Among 9 crystals of four elements, we searched for one with a formation energy of -2.52 eV/atom to within 0.09 eV/atom. Each candidate was calculated in turn with PBEsol as implemented in VASP. The following table reports, for each candidate, the volume per atom obtained in earlier calculations.

| candidate | volume per atom (Å³) |
|---|---|
| SnPb2Te2Se (Cm) | 30.9 |
| Ba3CaNb2O9 (P6_3/mmc) | 15.4 |
| Ti2AlPt2As (Pmn2_1) | 15.4 |
| Ba2CoNiSe4 (P4mm) | 23.4 |
| Ba2TiPbO6 (P4/mmm) | 14.1 |
| Sc3GaIn4N8 (P3m1) | 14.5 |
| Cs2GaInSe4 (I-42m) | 31.3 |
| LaAl2SbO6 (I-42m) | 10.6 |
| BaCaTiO4 (I4mm) | 13.8 |

Among crystals of four elements, a larger volume per atom mostly goes with a higher formation energy, according to earlier results. We use this to guide the search.

Ti2AlPt2As was calculated first and gave a formation energy of -0.83 eV/atom. Since the value was above the target, we chose a crystal with a smaller volume per atom. The choice was BaCaTiO4, at 13.8 Å³, which gave -3.08 eV/atom. A straight line through the last two results puts the target at a volume per atom of about 14.2 Å³. Of the remaining candidates, Ba2TiPbO6 comes nearest, at 14.1 Å³, and it gave -2.48 eV/atom. It is therefore the crystal that was looked for. The search required three runs.